At what biaxial strain in the (0001) plane does AlIn3N4 (R3m) reach a mean nearest-neighbour distance of 2.062 Å, within 0.001 Å? Calculations with CHGNet 0.3.0+D3(BJ) in the chgnet package can answer that, as follows. Runs can be set up at -0.8, 0, +0.8 and +1.6 %, but not at any setting other than these.

A first run at 0 % comes out at 2.058 Å.

So far the result is too low, and because stretching a crystal usually moves its atoms apart, the search moves to +0.8 %. That run gives 2.062 Å. This result is close enough to 2.062 Å, and the search ends after two runs.